## Searching among crystals of space group P-3m1 for a given degree of spin polarisation near the Fermi level

With r2SCAN in the unnamed code, the degree of spin polarisation near the Fermi level of 13 crystals of space group P-3m1 is calculated in turn to find one within 2.0 % of 21.1 %. The crystal structures come from an earlier relaxation with PBE.

The candidates and their known mean atomic mass are as follows:

<table>
<tr><th>candidate</th><th>mean atomic mass (u)</th></tr>
<tr><td>CdCu2GeO4</td><td>47.02</td></tr>
<tr><td>NiPd5</td><td>98.47</td></tr>
<tr><td>Fe2Pd</td><td>72.70</td></tr>
<tr><td>CdCu2SnO4</td><td>52.78</td></tr>
<tr><td>Mn2Pd</td><td>72.10</td></tr>
<tr><td>Cu2HgSiO4</td><td>52.47</td></tr>
<tr><td>ZnCu2SiO4</td><td>35.57</td></tr>
<tr><td>Ni2Pd</td><td>74.60</td></tr>
<tr><td>Mn3CdTe4</td><td>98.45</td></tr>
<tr><td>Co2Pd</td><td>74.76</td></tr>
<tr><td>Ti2NbO6</td><td>31.63</td></tr>
<tr><td>MnPtTe2</td><td>126.30</td></tr>
<tr><td>BaCu2GeO4</td><td>50.13</td></tr>
</table>

For crystals of space group P-3m1, earlier results link a higher mean atomic mass to lower values of degree of spin polarisation near the Fermi level in most cases, which guides the choice of candidate.

Calculated first, Mn2Pd gives 38.8 %.

This is more than the target, which points toward a higher mean atomic mass. Mn3CdTe4, with 98.45 u, gives 21.9 %.

This crystal is the one looked for, found after two runs.